Using PBE in VASP 6.6.1, we seek the biaxial strain in the (10-10) plane for which the mean nearest-neighbour distance of Si3N4 (P6_3/m) comes to 1.752 Å, allowing a tolerance of 0.001 Å. Only the settings -2, -1, 0, +1 and +2 % were available for the calculations, and any answer must be drawn from them.

A first calculation at -1 % gives 1.737 Å. The value so far was too low. Because stretching a crystal usually moves its atoms apart, the next run used +1 %, which gave 1.749 Å. The direction was right, the distance not yet sufficient, so the next run at +2 % gives 1.752 Å. The value is therefore acceptable, and the search concludes after three runs in total.